Tuning the lattice parameter a of Ge7Pb (P3m1) through the pressure

Here the task is to find which pressure gives Ge7Pb (P3m1) a lattice parameter a of 4.053 Å, within 0.005 Å, and PET-OMAD-S calculations in UPET 0.3.1 do the work. Keep in mind, though, that runs are possible at 0, 1, 2, 3 and 4 GPa and nowhere in between.

First we try 0 GPa. That gives 4.101 Å. The value so far is too high, and since pressure usually shortens the lattice parameters, the next setting to try is 1 GPa, which gives 4.075 Å. From the last two runs, a straight line suggests about 1.8 GPa. So 2 GPa is next, being the nearest we have, and it comes out at 4.052 Å. So we have hit the target of 4.053 Å within the tolerance, and it took three runs in total.